The task is to find which of 12 crystals that contain germanium has an effective electron mass of 0.17 mₑ, within 0.02 mₑ. We calculate the effective electron mass for one candidate at a time with PBEsol in Quantum ESPRESSO 7.5.

Earlier calculations give the minimum direct gap for each of the candidates, as listed below.

| candidate | minimum direct gap (eV) |
|---|---|
| Hf2SiGeO8 (C2) | 4.65 |
| SiGe2SnO8 (Imm2) | 1.71 |
| Si2GeSnO8 (Cmm2) | 2.43 |
| MgGeN2 (Pna2_1) | 2.76 |
| Li2CdGeTe4 (I-42m) | 0.75 |
| Li2ZnGeO4 (C2/m) | 2.87 |
| HfGeO3 (cubic perovskite) | 1.83 |
| ZrHfSiGeO8 (I-4m2) | 4.88 |
| LiAlGeO4 (I-4) | 4.28 |
| HfIn2GeO7 (Cm) | 2.52 |
| GeSnSeS (Pmc2_1) | 0.82 |
| SiGe3O8 (Immm) | 2.28 |

For crystals that contain germanium, earlier results suggest that the minimum direct gap and the effective electron mass rise together: a larger minimum direct gap mostly means a larger effective electron mass. The choice of candidate follows this rule.

1. The first candidate is HfGeO3, and its effective electron mass comes out as 0.28 mₑ.
2. To bring the result down, we choose SiGe2SnO8, whose minimum direct gap of 1.71 eV is smaller. Its result is 0.25 mₑ.
3. The value is above the target, so we go to a smaller minimum direct gap. GeSnSeS, with 0.82 eV, gives 0.18 mₑ.

This crystal meets the target of 0.17 mₑ within the tolerance, so we stop after three runs.